The goal is to find, among 16 crystals that contain oxygen, one with a minimum direct gap of 3.0 eV ± 0.1 eV. Each candidate is calculated with revTPSS in VASP 6.6.1. The geometries used here were relaxed with PBEsol in a separate step.

The mean atomic mass is available for each candidate beforehand:

```
candidate,structure,mean atomic mass (u)
Rb2AgSbO4,P2_1/m,58
W2MoO9,Cmmm,51
ZrSiO4,Ima2,31
BaCa3O4,C2/m,40
ScAl2InO6,R3,31
SiGeO4,Ima2,27
ScAlBi2O6,P4/mmm,59
Hf2SnPbO6,P4/mmm,78
AlInO3,R32,38
LaAlSi2O7,C2,30
YSc2AlO6,R3,30
SrCa3O4,C2/m,34
Zr2AlTlO6,Amm2,51
Mg4ZnO5,I4/m,24
LaLuO3,P3m1,72
AgNO3,R3c,34
```

Earlier results for crystals that contain oxygen show that those with a higher mean atomic mass mostly have a smaller minimum direct gap. This guides the choice of the next candidate. First, Rb2AgSbO4 is calculated, giving a minimum direct gap of 1.2 eV. The result is below the target. We move to a lower mean atomic mass and try SrCa3O4 (34 u), which gives 3.8 eV. The last two results, on a straight line, reach the target at a mean atomic mass of about 41 u. We take BaCa3O4 (40 u), the nearest remaining, and get 3.0 eV. It is the crystal that was looked for, found after three runs.